### A search among crystals of space group P4/mmm for a chosen density of states near the Fermi level

The task: among 10 crystals of space group P4/mmm, find one with a density of states near the Fermi level of 0.230 states/eV per atom, within 0.040 states/eV per atom. Each candidate is calculated in turn with PBEsol in Quantum ESPRESSO 7.5. The mean atomic mass of each candidate is already known:

| candidate | mean atomic mass (u) |
|---|---|
| FeCo7 | 58.55 |
| Mg2VFeO6 | 25.14 |
| BaCaCd2O4 | 58.28 |
| Ti4CuAg | 60.48 |
| Al3NiCu2 | 44.46 |
| SrCaW2O6 | 59.14 |
| TaVRu2 | 108.51 |
| TiTa2Al | 109.19 |
| TaNbPb2O6 | 78.42 |
| HfTiC2 | 62.59 |

A rule from earlier results applies to crystals of space group P4/mmm. Those with a higher mean atomic mass mostly have a higher density of states near the Fermi level. So the mean atomic mass guides the choice.

1. The search begins with Ti4CuAg. It gives 0.624 states/eV per atom.
2. Too high. We move to a lower mean atomic mass and pick Mg2VFeO6 (25.14 u). The result is 0.268 states/eV per atom.

That is close enough to 0.230 states/eV per atom. The search ends after two runs.